## Strain along [100] under uniaxial stress as a handle on the mean nearest-neighbour distance of Ga2In2SbP3 (Amm2)

At which strain along [100] under uniaxial stress does the mean nearest-neighbour distance of Ga2In2SbP3 (Amm2) reach 2.480 Å, to within 0.001 Å? We answer this with PBE calculations in VASP. Keep in mind that runs can be done only at -2.4, -1.6, -0.8 and 0 %.

The search begins with a run at 0 %, which gives 2.495 Å.

So far the result is too high, and stretching a crystal usually moves its atoms apart. That points to -1.6 % as the next setting. It gives 2.485 Å.

From the last two runs, a linear estimate places the target at about -2.40 %. At -2.4 %, the nearest available setting, we obtain 2.480 Å.

That is within the tolerance, which ends the search after three runs.

The runs described above are listed here in the sequence in which they were done.

| strain (%) | mean nearest-neighbour distance (Å) |
|---|---|
| 0 | 2.495 |
| -1.6 | 2.485 |
| -2.4 | 2.480 |